We want to find the pressure at which the volume per atom of Li2TiPbO4 (I-4m2) reaches 12.20 Å³, within 0.04 Å³. To answer this, we run PBE calculations in VASP. Calculations can be run only at the settings 0, 2, 4 and 6 GPa.

The first run, at 0 GPa, gives 12.71 Å³.

The result is too high. Physics helps with the next choice here: pressure lowers the volume per atom. Following this, we move to 4 GPa, which gives 12.28 Å³.

The last step went the right way but not far enough, so we go further, to 6 GPa. This gives 12.09 Å³.

Since the neighbouring settings 4 GPa and 6 GPa give results on either side of the target of 12.20 Å³, and both fall outside the tolerance, the search cannot succeed with the settings available. The nearer result belongs to 4 GPa, at 12.28 Å³. Linear interpolation between the two suggests a setting of about 4.8 GPa.